Calculations with GPAW, using PBE, are employed to determine the biaxial strain in its plane at which the film height of CdI2 (single layer) equals 3.400 Å to within 0.007 Å. Calculations are, however, available only at -2, -1, 0, +1 and +2 %, so the answer must be drawn from these settings alone.

Starting at 0 %, one obtains 3.439 Å.

As the value is above the target and the direction is not yet known, a second point is taken at +1 %, giving 3.402 Å.

This falls within the tolerance, and the search concludes after two runs.